Tuning the c-axis lattice thermal conductivity at 300 K of ZrO2 (P4_2/nmc) by strain along [110] under uniaxial stress

At which strain along [110] under uniaxial stress does the c-axis lattice thermal conductivity at 300 K of ZrO2 (P4_2/nmc) reach 3.04 W/(m K), within 0.05 W/(m K)? We answer this with PBEsol calculations in Quantum ESPRESSO 7.5. The calculations can be set up for the following settings and no others: 0, +1, +2 and +3 %.

At 0 %, the first calculation yields 4.07 W/(m K). The first result, taken at an end of the range, was too high. This leaves only one direction open. Running with +1 % gives 3.79 W/(m K). Fitting a straight line to the last two results puts the target near +3.7 %. The run at +3 %, the nearest setting, gives 3.05 W/(m K). The value is close enough to the target, so the search ends after three runs.